Target: a volume per atom of 25.33 Å³ for Ga3In3As4P2 (C222), within 0.01 Å³. Variable: share of Ga replaced by Al. Method: PBE in VASP 6.6.1. Runs can be made only at 0, 33.3, 66.7 and 100 %. Settings in between cannot be run.

First run: 0 %, giving 25.56 Å³. The first run used a setting at one end of the range. Its result was too high. Only settings on one side remain. The next run uses 33.3 % and gives 25.46 Å³. Draw a straight line through the last two results. It meets the target at roughly 77 %. Next run: 66.7 %, giving 25.39 Å³. A straight line through the last two runs reaches the target at about 95 %. The nearest available setting is 100 %. It gives 25.33 Å³. The result is close enough to the target 25.33 Å³. No further run is needed.